# The strain along [11-20] under uniaxial stress that brings In2SeS (P-6m2) to a chosen band gap

This search looks for the strain along [11-20] under uniaxial stress that gives In2SeS (P-6m2) a band gap of 1.192 eV, within 0.005 eV. Each run is a calculation with HSE06 in PySCF. A separate method, PBE+D3(BJ), was used to relax the structures first. The calculations could be run only at -1.5, -1, -0.5 and 0 %.

A first run at 0 % returns 1.124 eV.

The first result, from an end of the range, was too low. All remaining settings lie on one side of it. The next choice is -1 %. That run returns 1.192 eV. That counts as a match for 1.192 eV. The search stops after two runs.